Share of Zn replaced by Cd as a handle on the lattice parameter c of ZnO (wurtzite)

I looked for the share of Zn replaced by Cd that brings the lattice parameter c of ZnO (wurtzite) to 5.408 Å, within 0.020 Å, using r2SCAN+rVV10 in the unnamed code. The calculations can only be done at 0, 33.3, 66.7 and 83.3 %. Any answer has to come from that set.

I started at 33.3 % and got 5.304 Å.

That's too low, and from one run there's no telling which way to go, so the second run is at 66.7 %. It gives 5.407 Å. That's within the tolerance, so the search is done.